The task: find one of 12 crystals that contain caesium whose formation energy is -2.365 eV/atom, within 0.080 eV/atom. We calculate candidates one by one with PBE in VASP. Earlier work gives us the volume per atom for all candidates. The table collects them.

| candidate | structure | volume per atom (Å³) |
|---|---|---|
| CsRbSnBrCl5 | Imm2 | 33.93 |
| CsRbW4O12 | F-43m | 15.75 |
| Cs2AlCuI6 | P4/mmm | 39.17 |
| CsK3Cd2Hg2Sb4 | Pm | 37.88 |
| CsSrBr3 | Pnma | 42.39 |
| CsNb2BiO7 | P4/mmm | 16.05 |
| CsRbNa4B2O6 | Pmm2 | 14.68 |
| Cs2Sn2Br3Cl3 | P4mm | 38.32 |
| Cs4NbInBr12 | R-3m | 40.27 |
| Cs5Ca2As3 | I4/mmm | 40.43 |
| CsSrNbWO6 | F-43m | 13.55 |
| CsK3Ag2Bi2 | Pm | 39.48 |

Earlier data on crystals that contain caesium show a trend. Those with a larger volume per atom mostly also have a higher formation energy. We let this trend guide the search.

Candidate one is CsRbSnBrCl5. The calculation gives -1.498 eV/atom.

This is too high. So we pick a crystal with a smaller volume per atom: CsNb2BiO7, with 16.05 Å³. It gives -2.263 eV/atom.

A straight line through the two latest results points to a volume per atom near 13.67 Å³. The remaining candidate closest to this is CsSrNbWO6 (13.55 Å³). The calculation yields -2.365 eV/atom.

This crystal meets the target. No further calculation is needed.